Task: find the pressure at which the mean nearest-neighbour distance of Ti2Pb2P3Cl3 (P-6m2) reaches 2.6288 Å, within 0.0007 Å. Calculations with MACE-MPA-0 in MACE. Runs are available only at 0, 0.5, 1 and 1.5 GPa.

First run at 1 GPa gives 2.6191 Å.

Value so far is too low. Since pressure usually brings the atoms closer together, the next setting is 0.5 GPa, which gives 2.6235 Å.

From a linear fit to the last two runs, target near -0.10 GPa. Closest setting 0 GPa gives 2.6283 Å.

The result is close enough to 2.6288 Å. Search ends.